Finding a wanted effective hole mass among crystals of space group Cm

The aim is to find, among 8 crystals of space group Cm, a crystal whose effective hole mass is 0.36 mₑ within 0.02 mₑ. We use r2SCAN in VASP and calculate one candidate at a time. For each candidate the band gap is already known from earlier calculations:

| candidate | band gap (eV) |
|---|---|
| MgZn7O8 | 1.53 |
| MnCdTe2 | 1.70 |
| Zn2Cd2HgTe5 | 0.89 |
| AlGa3Sb2P2 | 0.41 |
| ZrSnPb2O6 | 3.06 |
| Cd2Pb3Te4Se | 0.31 |
| K3NaAg8S6 | 0.35 |
| Al3Ga4As7 | 1.58 |

Among crystals of space group Cm, a larger band gap has in earlier results mostly gone with a larger effective hole mass, and we use this to pick the next candidate.

The first candidate is Zn2Cd2HgTe5, and its effective hole mass comes out as 0.19 mₑ. That falls short. A crystal with a larger band gap is next, namely MnCdTe2 at 1.70 eV, giving 0.35 mₑ. The search ends here, since this crystal is the one sought.